### Matching a given electron affinity among films that contain tellurium

Which of 9 films that contain tellurium has an electron affinity of 3.1 eV, within 0.1 eV? To answer this, the electron affinity is computed for each candidate in turn, with HSE06@PBE in GPAW 26.7.0. The structures used here had been relaxed previously with a separate method, PBE.

For each candidate, the band gap has been determined in earlier calculations:

```
candidate         crystal structure                    film  band gap (eV)
Zn3Te2S(010)                     Cm                  12.6 Å           2.21
MgZnCdTe3(11-20)               P3m1                   4.5 Å           3.04
AlGaTeO6(100)               P-42_1m                   6.9 Å           2.76
MgCdTe2(11-20)                  R3m                   4.6 Å           3.05
CdHgTeS(11-20)                    –  8 Å, Te at the surface           1.38
HfGeTe4(110)                 Cmc2_1                  11.5 Å           0.96
CdPbTeS(11-20)                  R3m                   4.3 Å           2.85
SnPbTeS(11-20)                  R3m                   8.8 Å           1.42
Pb3TeSeS(010)                  Imm2                   9.5 Å           1.20
```

The choice was guided by a trend found in earlier results for films that contain tellurium: where the band gap is larger, the electron affinity is mostly smaller.

The first calculation, for SnPbTeS(11-20), yields an electron affinity of 3.4 eV.

The result lies above the target, so Zn3Te2S(010), whose band gap is larger at 2.21 eV, is calculated next. It yields 3.5 eV.

For Zn3Te2S(010), the value departs from the target against the expected trend. This shows that other factors besides the band gap play a part. The search continues. To lower the result, a candidate with a larger band gap is selected: AlGaTeO6(100) (2.76 eV), giving 6.3 eV.

Contrary to the rule of thumb, AlGaTeO6(100) gives a value further from the target. The band gap is therefore not the sole factor, and the search goes on. Since the result is too high, MgCdTe2(11-20) is chosen next for its larger band gap of 3.05 eV. Its calculated value is 3.1 eV.

Its value lies within the tolerance, and it is thus the crystal sought.